**Selecting from crystals of space group P6_3/mmc by band gap**

Using r2SCAN in Quantum ESPRESSO, we calculate the band gap of one candidate after another from 12 crystals of space group P6_3/mmc until one comes within 0.10 eV of 3.73 eV. The crystal structures had been relaxed beforehand with another method, PBE. The table below gives the mean atomic mass of each candidate, which is known in advance.

\begin{tabular}{lr}
\hline
candidate & mean atomic mass (u) \\
\hline
TaC & 96 \\
ScN & 29 \\
NbN & 53 \\
HfC & 95 \\
Si & 28 \\
BaVS3 & 57 \\
BaNaPdH3 & 45 \\
AlN & 20 \\
BaReH9 & 30 \\
NaS & 28 \\
LaAgO2 & 70 \\
CsTiCl3 & 57 \\
\hline
\end{tabular}

Earlier results for crystals of space group P6_3/mmc show that those with a higher mean atomic mass mostly have a smaller band gap. This guides the choice of the next candidate.

Starting with LaAgO2, we obtain a band gap of 3.12 eV. The result is below the target. We therefore move to a lower mean atomic mass and take CsTiCl3 (57 u), which gives 0.00 eV. With CsTiCl3 the value moved in the wrong direction, which shows that mean atomic mass does not decide everything. The search continues. As the result lies below the target, the next choice is AlN, with a lower mean atomic mass of 20 u. It gives 3.69 eV. This crystal is therefore the one we were looking for, and no further candidates need checking.